The task is to find, among 14 crystals of space group Pa-3, one whose longitudinal speed of sound is 5.93 km/s within 0.20 km/s. The longitudinal speed of sound comes from PET-OMat-S calculations in UPET 0.3.1, run for one candidate at a time. The volume per atom of each candidate is already known from earlier calculations:

| candidate | volume per atom (Å³) |
|---|---|
| PtP2 | 15.8 |
| PtTe2 | 24.9 |
| MoTe2 | 25.5 |
| AlSb | 27.5 |
| PtAs2 | 18.6 |
| GaAs | 21.9 |
| SnS2 | 21.8 |
| GeO2 | 9.0 |
| NiAs2 | 16.2 |
| NiP2 | 13.5 |
| RuTe2 | 22.4 |
| SnO2 | 11.5 |
| PdTe2 | 24.9 |
| RuS2 | 15.0 |

In earlier results for crystals of space group Pa-3, the volume per atom and the longitudinal speed of sound mostly move in opposite directions. A larger volume per atom therefore points to a lower longitudinal speed of sound, and that guides the choice. For RuS2, the first candidate, the result is 7.19 km/s. To bring the value down, the next candidate has a larger volume per atom: PtAs2 (18.6 Å³). The result is 4.86 km/s. From the last two results, the linear estimate is a volume per atom of about 16.9 Å³. Among those left, NiAs2 is nearest with 16.2 Å³. It gives 5.06 km/s. Too low. The next candidate is PtP2, whose volume per atom is smaller at 15.8 Å³, and it gives 6.01 km/s. This is close enough to 5.93 km/s, and the search ends here after four runs.